Our target is a mean nearest-neighbour distance of 2.494 Å for HfS2 (single layer), with a tolerance of 0.004 Å. The setting we vary is the share of Hf replaced by Nb, and each run uses PET-MAD-S 1.6 in UPET 0.3.1. The available settings are 0, 25, 50, 75 and 100 %. Calculations at any other setting cannot be requested.

Our first setting is 75 %. The result is 2.484 Å.

This is below the target, and one run does not show which way to go, so a second run is made at 50 %. It gives 2.496 Å.

Since this is close enough to 2.494 Å, within the tolerance, no further runs are needed. The search took two runs in total.